At what strain along [111] under uniaxial stress does the volume per atom of K2SeBr6 (Fm-3m) come to 31.752 Å³, within 0.030 Å³? This is answered by calculations with r2SCAN, carried out in VASP. The data set contains runs for -2, -1, 0, +1 and +2 %, and for no other settings.

At 0 %, the first calculation gives 32.089 Å³.

At this point the value is too high. The search continues on the side given by the fact that stretching a crystal usually gives it more volume, which leads to -1 % and a result of 31.910 Å³.

Following a straight line through the two most recent runs, the target would be met at roughly -1.9 %. At -2 %, the nearest setting, the result is 31.763 Å³.

This is within the tolerance, and the search ends after three runs.